Finding the pressure that sets the mean nearest-neighbour distance of SiPbP2 (R3m)

We look for the pressure at which SiPbP2 (R3m) has a mean nearest-neighbour distance of 2.3162 Å, within 0.0010 Å. The runs use PET-OMAD-S+D3(BJ) in UPET 0.3.1. The available settings are 0, 1, 2 and 4 GPa. No other settings can be run.

A first calculation at 0 GPa returns 2.3293 Å. Because pressure usually brings the atoms closer together, a result that is too high calls for a move toward 2 GPa. That run gives 2.3157 Å. This lies within the tolerance of the target. The search took two runs.